We want the biaxial strain in the (0001) plane at which Al2Ni7Ge2 (P-6m2) has a volume per atom of 11.82 Å³, to within 0.02 Å³. The runs use PBEsol in VASP 6.6.1. The available settings are -2.25, -1.5, -0.75 and 0 %. There are no runs at any other setting.

At 0 %, the result is 11.95 Å³.

The value so far is too high. Since stretching a crystal usually gives it more volume, the next setting to try is −1.5 %, on the side that this points to. It gives 11.68 Å³.

A linear estimate from the last two runs gives about −0.72 %. The closest available setting is −0.75 %, and it gives 11.81 Å³.

That is within the tolerance, so the search stops here.